Finding, among crystals that contain aluminium, a crystal that meets a required effective hole mass

The task is to find one of 11 crystals that contain aluminium whose effective hole mass is 1.109 mₑ, within 0.030 mₑ. The effective hole mass is obtained from calculations with MVS in VASP, made for a single candidate at a time. All structures had first been relaxed with r2SCAN, and the present calculations were carried out on these relaxed structures.

The minimum direct gap of each candidate is already known from earlier calculations and is listed in the following table.

| candidate | minimum direct gap (eV) |
|---|---|
| AlHgAsSe (R3m) | 1.69 |
| Al2Ga2SbAs3 (Amm2) | 1.31 |
| Al2Cu2TeS3 (C2) | 1.87 |
| AlCdNO (Pmc2_1) | 2.20 |
| ZnAlAsSe (R3m) | 2.86 |
| CaAlNO (Pmc2_1) | 3.13 |
| ScAlO3 (R3c) | 5.54 |
| Al2Ga2SbP3 (Amm2) | 1.07 |
| Al2InAsP2 (P3m1) | 2.88 |
| AlGaAg2S4 (I-42m) | 2.07 |
| Al2BAsP2 (P3m1) | 1.15 |

Among crystals that contain aluminium, a larger minimum direct gap has mostly gone together with a larger effective hole mass in earlier results. The search makes use of this tendency.

Taking AlHgAsSe as the first candidate, we obtain an effective hole mass of 0.295 mₑ. Being too low, this points towards a larger minimum direct gap. The candidate ScAlO3, with a minimum direct gap of 5.54 eV, gives 1.125 mₑ. This meets the target 1.109 mₑ within the tolerance, and the search among the crystals concludes after two runs.